The aim is to find the share of Se replaced by Te that brings the lattice parameter b of Ga2SeS (single layer) to 6.39 Å, to within 0.01 Å. Calculations use WC in SIESTA. We can run at 0, 25, 50, 75 and 100 % only.

The first run, at 50 %, gives 6.51 Å.
The value is above the target. With only one point, the direction is unclear, so we try 100 % and get 6.64 Å.
Next, a linear estimate: about 4 %. The nearest available setting is 0 %, and it gives 6.39 Å.
The target of 6.39 Å is thus met within the tolerance after three runs.